We sought the strain along [010] under uniaxial stress at which the uniaxial stress of Pt8SeS7 (P1) reaches -2.3 GPa, within 0.2 GPa, using HSE06 calculations in VASP 6.6.1. No setting other than -1.6, -0.8, +0.8 and +1.6 % is accessible to the calculations.

A first calculation at +1.6 % yielded 2.3 GPa. So far the result is too high. It is known that more stretching needs more tensile stress. The search therefore moves to -0.8 %. There the value is -1.2 GPa. Drawing a straight line through the last two results gives about -1.55 % for the target. The closest setting available, -1.6 %, gave -2.4 GPa. This meets the tolerance. In total, the search required three runs.